Task: find the biaxial strain in the (0001) plane that gives Cd3HgTe4 (P3m1) a volume per atom of 34.129 Å³, within 0.030 Å³. The answer comes from Stillinger-Weber calculations done in LAMMPS 22 Jul 2025. A run can be set up at -0.5, 0, +0.5 and +1 %, but not at any other setting.

The first setting is 0 %, and it gives 33.910 Å³. So far the result is too low. It is known that stretching a crystal usually gives it more volume. This points to +1 % as the next setting, which gives 34.324 Å³. A linear estimate from the last two runs points to about +0.53 %. The closest setting on offer is +0.5 %. It gives 34.118 Å³. This result is close enough to the target, so no further run is needed.